Using PET-OMAD-S in UPET, we calculate the shear modulus of 9 crystals that contain gallium one by one until one reaches 23.13 GPa within 1.00 GPa. The table lists the mean nearest-neighbour distance of each candidate as obtained in earlier calculations.

```json
[
  {"candidate": "GaIn2BAs4", "structure": "I-4", "mean nearest-neighbour distance (Å)": 2.2825},
  {"candidate": "YGaInN3", "structure": "Cm", "mean nearest-neighbour distance (Å)": 2.0487},
  {"candidate": "LiGaSe2", "structure": "R3m", "mean nearest-neighbour distance (Å)": 2.3742},
  {"candidate": "AlGa4As3P2", "structure": "Cm", "mean nearest-neighbour distance (Å)": 2.3866},
  {"candidate": "Ga2CdS4", "structure": "I-4", "mean nearest-neighbour distance (Å)": 2.3192},
  {"candidate": "Sc2GaIn2N5", "structure": "R-3m", "mean nearest-neighbour distance (Å)": 2.2349},
  {"candidate": "Ga2HgS4", "structure": "I-4", "mean nearest-neighbour distance (Å)": 2.3226},
  {"candidate": "Ba2AlGaSi2H2", "structure": "Cm", "mean nearest-neighbour distance (Å)": 2.1322},
  {"candidate": "Al4GaIn5As6P4", "structure": "Pm", "mean nearest-neighbour distance (Å)": 2.4528}
]
```

Among crystals that contain gallium, a larger mean nearest-neighbour distance has mostly gone with a lower shear modulus in earlier results, and the choice follows this. The first candidate is LiGaSe2, with a shear modulus of 15.30 GPa. Below target. The next candidate, Ga2HgS4, has a smaller mean nearest-neighbour distance of 2.3226 Å and gives 22.18 GPa. That matches the target of 23.13 GPa, so this crystal is the one sought. The search ends after two runs.